### Tuning the maximum zone-centre phonon frequency without LO shift of WMoSe2S2 (P3m1) through the biaxial strain in the (0001) plane

At which biaxial strain in the (0001) plane does the maximum zone-centre phonon frequency without LO shift of WMoSe2S2 (P3m1) reach 428.1 cm⁻¹, within 0.9 cm⁻¹? We answer this with PBE+D3(BJ) calculations in the unnamed code. The choice is restricted to the settings -2, -1, 0, +1 and +2 %, since runs are possible at these values only.

The search begins at -1 %, with a result of 442.5 cm⁻¹. The result lies above the target. To learn which way to go, we add a run at +1 %, which gives 434.6 cm⁻¹. From a linear estimate based on the last two runs, the target lies at about +2.6 %. Running at +2 %, the nearest available setting, yields 428.6 cm⁻¹. Since this lies within the tolerance, no further runs are needed.